### Selecting a candidate by Young's modulus from crystals that contain aluminium

Question: which of 10 crystals that contain aluminium has a Young's modulus of 37.84 GPa, within 7.00 GPa? The Young's modulus is calculated for one candidate at a time with PET-OMat-S in UPET.

For each candidate, the mean nearest-neighbour distance is already known from earlier calculations:

\begin{tabular}{lrr}
\hline
candidate & structure & mean nearest-neighbour distance (Å) \\
\hline
ZrAlC2 & P4/mmm & 2.232 \\
AlGaIn2BSb5 & C2 & 2.556 \\
AlGa2As2P & Imm2 & 2.423 \\
YAl8Au4 & I4/mmm & 2.708 \\
AlIn2Sb2N & P3m1 & 2.404 \\
AlCdSbS & R3m & 2.481 \\
AlB2AsP2 & I-4m2 & 2.097 \\
AlAgTe2 & I-42d & 2.699 \\
Al2GaPN2 & P2\_1 & 2.002 \\
Y2AlInN4 & P3m1 & 2.105 \\
\hline
\end{tabular}

Within crystals that contain aluminium, the mean nearest-neighbour distance and the Young's modulus have tended to move in opposite directions: those with a larger mean nearest-neighbour distance mostly have a lower Young's modulus. This informs the choice.

1. The first candidate is AlGa2As2P, and its Young's modulus comes out as 102.61 GPa.
2. With the result too high, the search moves to AlGaIn2BSb5, whose mean nearest-neighbour distance is 2.556 Å, a larger value. It yields 63.57 GPa.
3. The next choice follows a straight line through the last two results, which reaches the target at a mean nearest-neighbour distance near 2.644 Å. Nearest remaining is AlAgTe2 (2.699 Å), with 43.08 GPa.

Since this crystal fits, the search stops after three runs.